Using PBE in the unnamed plane-wave code, the volume per atom of 13 crystals of space group Pnnm is calculated one candidate at a time until one lies within 0.4 Å³ of 20.8 Å³.

The following table lists the mean atomic mass of each candidate, which is already available.

```
candidate,mean atomic mass (u)
AsP2,46
Al2H,18
Be2Cd,43
NiSi2,38
PtSb2,146
CrN2,27
Ag2Sb,112
Fe2F,44
V2O,39
Pt2As,155
Si2B,22
WSi2,80
Si2Se,45
```

For crystals of space group Pnnm, earlier results indicate that the volume per atom is mostly larger where the mean atomic mass is higher. The choice of candidates follows this.

The search begins with V2O. Its volume per atom is 10.6 Å³. The result falls short of the target. The next candidate therefore has a higher mean atomic mass: PtSb2 (146 u), which gives 24.4 Å³. A straight line through the last two results puts the target at a mean atomic mass of about 118 u. Of the remaining candidates, Ag2Sb comes nearest (112 u) and gives 21.0 Å³. This crystal satisfies the tolerance and is the one looked for, and the search concludes after three runs.